For ZrHfTiSiO8 (I-4m2), the mean nearest-neighbour distance is to be brought to 1.8024 Å within 0.0007 Å by choosing the biaxial strain in the (001) plane. Runs use CHGNet 0.3.0 in the chgnet package. No setting other than -0.8, 0, +0.8 and +1.6 % can be run.

At -0.8 %, the first calculation gives 1.7879 Å. The value so far is too low. Since stretching a crystal usually moves its atoms apart, the next setting is 0 %, on the side this points to. It gives 1.7928 Å. The last two runs, joined by a straight line, point to about +1.57 %. The run is made at +1.6 %, the nearest setting, and gives 1.8021 Å. This lies close enough to the target of 1.8024 Å, and the search stops after three runs.